For GeSnSb2Te5 (Cm), the share of Te replaced by Se is to be found at which the formation energy equals -0.205 eV/atom within 0.006 eV/atom. Runs are made with MACE-MPA-0 in MACE. The available settings are restricted to 0, 40, 60, 80 and 100 %.

The search is begun at 40 %, where -0.178 eV/atom is found. This is too high. Since one run does not show which direction to take, a second run is made at 80 %, giving -0.224 eV/atom. The last two runs, joined by a straight line, put the target at roughly 63 %. The run is made at 60 %, the nearest available setting, and gives -0.205 eV/atom. With this result inside the tolerance, the search is complete after three runs.